Using MACE-MPA-0 in MACE 0.3.16, we search for the strain along [010] under uniaxial stress at which the mean nearest-neighbour distance of Nb4AsP3 (C2) equals 2.521 Å to within 0.001 Å. Here the choice is limited: a run can be performed at -3, -2, -1 and 0 %, and at no other setting.

At 0 %, the first calculation gives a value of 2.531 Å. So far the result is too high. Physics tells us that stretching a crystal usually moves its atoms apart, and following that hint we move to −1 %, where the value comes out at 2.528 Å. Fitting a straight line to the last two points, we expect the target at about −3.3 %, so the next run is at −3 %, the nearest available setting. It yields 2.521 Å. That falls within the tolerance, so no further runs are needed, and the search is complete after three runs.